### The mean nearest-neighbour distance of AgAuPt2 (P2/m) and the shear strain between [010] and [001] needed to hit the target

My goal was a mean nearest-neighbour distance of 2.7728 Å for AgAuPt2 (P2/m), within 0.0020 Å, by adjusting the shear strain between [010] and [001]. I did the calculations in LAMMPS 22 Jul 2025 at the EAM level. The settings available to me are 0, +1.8, +3.6 and +5.4 %, and nothing in between.

The first calculation was at 0 %. It came out at 2.7836 Å. The value from my first run was too high, and that run had used the last setting available in that direction. That left one side only, so I tried +1.8 % and got 2.7835 Å. The direction was right but the step too small, so the next run was at +3.6 %, which gave 2.7738 Å. This is close enough to 2.7728 Å, and the search ended with that run.